At what strain along [0001] under uniaxial stress does Zr2Hf2N3 (R3m) have a density of 10.344 g/cm³, within 0.008 g/cm³? PBEsol runs in VASP are used to find out. At -1.6, -0.8, 0, +0.8 and +1.6 % a run is possible, and at no other setting.

The first run, at 0 %, gives 10.435 g/cm³.
The value so far is too high. Since stretching a crystal usually lowers its density, the next setting is +0.8 %. It gives 10.393 g/cm³.
The last two results, joined by a straight line, point to about +1.73 %. At +1.6 %, the closest setting, the value is 10.349 g/cm³.
Close enough to 10.344 g/cm³. The search stops after three runs.

The table gives every run, in order of execution.

```
strain (%),density (g/cm³)
0,10.435
0.8,10.393
1.6,10.349
```